# AlP (zinc blende): finding the right shear strain between [110] and [001] for a target mean nearest-neighbour distance

So for AlP (zinc blende), we're looking for the shear strain between [110] and [001] where the mean nearest-neighbour distance comes out at 2.4015 Å, within 0.0008 Å. The runs are GFN1-xTB, done in tblite. Runs are possible at 0, +0.75, +1.5 and +2.25 %. That's the full list.

At 0 %, the result is 2.4082 Å. That's our starting point.

The first run used the extreme setting. Its value came out too high. That leaves one direction. We try +0.75 % and get 2.4040 Å.

Draw a straight line through the last two runs. It hits the target at about +1.20 %. The nearest setting we can use is +1.5 %. There we get 2.3999 Å.

No setting hits the target. 2.4015 Å falls between the results of +0.75 % and +1.5 %, which are neighbours. Both miss the tolerance. +1.5 % comes closest, at 2.3999 Å. Drawing a line between them, we would hit the target near +1.21 %.